Among 9 crystals that contain oxygen, we look for one whose bulk modulus lies within 5.00 GPa of 72.91 GPa. The calculations use SIESTA at the PBEsol level, one candidate at a time.

For reference, the table below lists the formation energy of every candidate, taken from earlier calculations.

<table>
<tr><th>candidate</th><th>structure</th><th>formation energy (eV/atom)</th></tr>
<tr><td>BaSrTa2O6</td><td>Fm-3m</td><td>−3.135</td></tr>
<tr><td>Ca6SiGeO2</td><td>Fm-3m</td><td>−1.694</td></tr>
<tr><td>ZnCdGeO4</td><td>Pmma</td><td>−1.463</td></tr>
<tr><td>La3ZrO</td><td>Pm-3m</td><td>−1.154</td></tr>
<tr><td>BaTaO3</td><td>cubic perovskite</td><td>−3.118</td></tr>
<tr><td>Li3VO4</td><td>I-42m</td><td>−2.471</td></tr>
<tr><td>SrGe2PbO6</td><td>Fm-3m</td><td>−1.893</td></tr>
<tr><td>Mg2ZnCdO4</td><td>P4/mmm</td><td>−2.016</td></tr>
<tr><td>Zr2NbO6</td><td>P-3m1</td><td>−3.300</td></tr>
</table>

In earlier results for crystals that contain oxygen, crystals whose formation energy is higher mostly have a bulk modulus that is lower. This trend steers the search.

We begin with Zr2NbO6, which gives 262.19 GPa.

As the value exceeds the target, a crystal with a higher formation energy is chosen next. This is La3ZrO, at −1.154 eV/atom, and the result is 72.61 GPa.

The value is close enough to 72.91 GPa, so this is the crystal required.